The minimum direct gap of crystals of space group R3m: a search for a given value

Which of 11 crystals of space group R3m has a minimum direct gap of 2.260 eV, within 0.070 eV, is examined here with r2SCAN in GPAW, the minimum direct gap being calculated for one candidate at a time. The calculations were carried out on structures that had already been relaxed with PBEsol.

Known values of the mean atomic mass for the candidates are collected in the following table.

```
candidate    mean atomic mass (u)
Cs2GeI3Cl3                  91.72
Zr2AuRhSn2                 119.96
Mg2Hg2TeSe3                101.79
CuAsSe2                     74.10
Zn2TeSe                     84.33
MgZnSe2                     61.91
Tl3SbTe3                   159.67
CaTiO2F2                    26.32
Zn2TeS                      72.60
NaSbTeSe                    87.83
SiPbC2                      64.83
```

The choice of candidates was guided by earlier results for crystals of space group R3m, according to which those with a higher mean atomic mass mostly show a smaller minimum direct gap. Calculation of SiPbC2 as the first candidate yields 1.026 eV. To raise the result, a crystal with a lower mean atomic mass is selected: CaTiO2F2 (26.32 u). Its calculation yields 3.233 eV. The result lies above the target. Accordingly, MgZnSe2, whose mean atomic mass of 61.91 u is higher, is calculated next and gives 2.267 eV. This crystal meets the target within the tolerance and is thus the one being looked for.